**Searching films with (010) faces for a target ionisation energy**

This page records a search among 15 films with (010) faces for an ionisation energy of 5.9 eV (tolerance 0.1 eV). Calculations were done one by one with PBEsol in GPAW 26.7.0. The mean nearest-neighbour distance of each candidate is already known from earlier calculations, and I list it in the table below.

```
candidate         crystal structure                               film  mean nearest-neighbour distance (Å)
SnPb5Se6(010)                  C2/m                             12.9 Å                                 2.85
AlGa2InS6(010)                   Cm                              3.7 Å                                 2.26
Ge4TeSeS2(010)                   Cm                              5.9 Å                                 2.45
PtGeO3(010)                      Cc                             17.6 Å                                 1.90
Al2AsP(010)                  Pmc2_1                             20.4 Å                                 2.39
Ga4InSb2As3(010)                 Cm                              8.4 Å                                 2.51
GeSe2(010)                     Fdd2                             21.6 Å                                 2.38
Na3AlGeSe(010)                 Ima2                              6.9 Å                                 2.78
LiC(010)                       Immm                              7.2 Å                                 1.73
SiGe3Br(010)                      –  13 Å, H-capped, Br at the surface                                 2.37
Al2B3P5(010)                     Cm                              6.8 Å                                 2.02
Al2GaBi3(010)                  Imm2                             13.5 Å                                 2.74
Pb2O3(010)                     Cmcm                              5.5 Å                                 2.20
Ge2BiSbTe5(010)                  Cm                              6.1 Å                                 2.76
SiGeAs2O(010)                    Cc                              6.3 Å                                 2.00
```

For films with (010) faces, earlier results point to a pattern: a larger mean nearest-neighbour distance usually comes with a lower ionisation energy. That is what I went by here. The first candidate is Na3AlGeSe(010), and its ionisation energy comes out as 2.7 eV. To bring the value up I chose LiC(010), with a smaller mean nearest-neighbour distance (1.73 Å). It gives 6.2 eV. By a straight line through the two latest results, the target lies near a mean nearest-neighbour distance of 1.82 Å. So next is PtGeO3(010), at 1.90 Å: 5.8 eV. That is close enough to 5.9 eV, so the search ends with this crystal.